Task: find the strain along [1-100] under uniaxial stress that gives As (R-3m) a transverse strain of -0.8 %, within 0.1 %. The answer comes from r2SCAN+D3(BJ) calculations done in the unnamed plane-wave code. The available settings are -2, -1, +1 and +2 %, and no others can be run.

At +1 %, the first value is -0.4 %.
The current result is too high, and a crystal that is stretched in one direction usually shrinks across it. The search therefore continues with +2 %, which gives -0.8 %.
That lies within the tolerance around the target of -0.8 %. The search stops here.